Setting the density of Ba2ZrTiO6 (Pmm2) by variation of pressure

The aim is to find the pressure that brings the density of Ba2ZrTiO6 (Pmm2) to 6.232 g/cm³, within a tolerance of 0.020 g/cm³. The calculations are carried out with PBEsol in VASP 6.6.1. Only the settings 0, 3, 6 and 9 GPa were available for the calculations.

A first calculation was made at 0 GPa. It gave 6.114 g/cm³. Since the value so far is too low and pressure raises the density, the search continued with 3 GPa. This run gave 6.232 g/cm³. This result falls within the accepted tolerance around the target of 6.232 g/cm³. No further setting was tested.